Screening crystals that contain mercury for a target bulk modulus

Which of 12 crystals that contain mercury reaches a bulk modulus of 45 GPa, within 1 GPa? To answer this, the bulk modulus is computed with PBE in VASP 6.6.1 for one candidate at a time. Each candidate's mean nearest-neighbour distance has been calculated before, and the table below summarizes these results.

```
candidate           mean nearest-neighbour distance (Å)
ZnCdHgSe3 (P3m1)                                   2.59
Hg4TeSe3 (P-43m)                                   2.75
Cd4Hg2Se5S (P3m1)                                  2.66
ZnHgSiTe4 (I-4)                                    2.62
Mg2HgTe2Se (I-4m2)                                 2.73
CaHg (CsCl type)                                   3.29
CdHgS2 (P-4m2)                                     2.58
ZnCdHgTe3 (Cm)                                     2.74
Hg4Te3Se (R3m)                                     2.82
Hg2TeSe (R3m)                                      2.76
ZnHgS2 (R3m)                                       2.42
MgCd2HgSe4 (Pmm2)                                  2.64
```

Since, among crystals that contain mercury, the bulk modulus has mostly been lower where the mean nearest-neighbour distance is larger, the workflow takes this into account when choosing the next candidate. The first candidate is Hg4TeSe3, whose bulk modulus comes out as 40 GPa. Since the result lies below the target, a crystal with a smaller mean nearest-neighbour distance is taken next: MgCd2HgSe4, at 2.64 Å, which gives 44 GPa. This crystal satisfies the target within the tolerance, which ends the search after two runs.